A worked search through films that contain fluorine for a given electron affinity

The task is to find which of 10 films that contain fluorine has an electron affinity of 2.97 eV, within 0.10 eV. For this, the electron affinity of one candidate after another is calculated with PBEsol, using GPAW 26.7.0. Before these calculations, the crystal structures had been relaxed with PBE.

From earlier calculations, the band gap is already available for every candidate. These values are shown below.

```
candidate       crystal structure                     film  band gap (eV)
Li4Cl3F(10-10)                  –   14 Å, F at the surface          5.700
MgZnF4(100)                  Cmmm                   13.4 Å          4.242
PbF2(010)                    Pnma                    7.8 Å          4.328
SrAgSeF(100)               P4/nmm                    8.4 Å          0.742
CdF2(111)                fluorite                   19.0 Å          2.846
NaBiF4(11-20)                R-3m                    8.2 Å          4.259
BaF2(111)                fluorite                   14.4 Å          6.138
CaHF(110)            half-Heusler                    5.8 Å          3.852
Ca2BrF3(111)                    –  13 Å, Br at the surface          4.161
SnF2(001)                P4_12_12                   10.6 Å          3.170
```

For films that contain fluorine, the band gap and the electron affinity have mostly moved in opposite directions in earlier results: a larger band gap went with a smaller electron affinity. The next candidate is chosen on this basis.

1. The search is started with NaBiF4(11-20). Its electron affinity comes out as 2.40 eV.
2. The value is too low. The next candidate is therefore CaHF(110), whose band gap of 3.852 eV is smaller, and 0.78 eV is found for it.
3. The result for CaHF(110) has moved away from the target, against the rule of thumb. So band gap is not all that counts, and the search is continued. A smaller band gap should bring the value up, so SrAgSeF(100) is chosen, with 0.742 eV. Its result is 3.03 eV.

The crystal that was sought has thus been found.